Among 13 crystals of two elements, one is sought whose density is 12.4 g/cm³ within 0.3 g/cm³. Calculations with AM05 in GPAW are run on one candidate after another.

The mean atomic mass of every candidate is already known and listed below.

```
candidate,structure,mean atomic mass (u)
SnO2,rutile,50.24
TiSe,CsCl type,63.42
ZrC,zinc blende,51.62
ZrB2,P6/mmm,37.61
AlO,CsCl type,21.49
NbW,rock salt,138.37
SbAs,R3m,98.34
GaP,wurtzite,50.35
TaRu,CsCl type,141.01
GaN,wurtzite,41.87
RuB2,Pmmn,40.90
NaBi,P4/mmm,115.98
PtSe2,CdI2 type,117.67
```

In earlier results for crystals of two elements, the density was mostly higher where the mean atomic mass was higher. This helps decide which candidate to try. We start with GaN and get 5.9 g/cm³. The value falls short, so we pick NaBi, with a higher mean atomic mass of 115.98 u. Its result is 6.8 g/cm³. That is below the target. A crystal with a higher mean atomic mass should help, so NbW (138.37 u) is next, giving 12.5 g/cm³. With 12.5 g/cm³, NbW is close enough to 12.4 g/cm³. The search took three runs.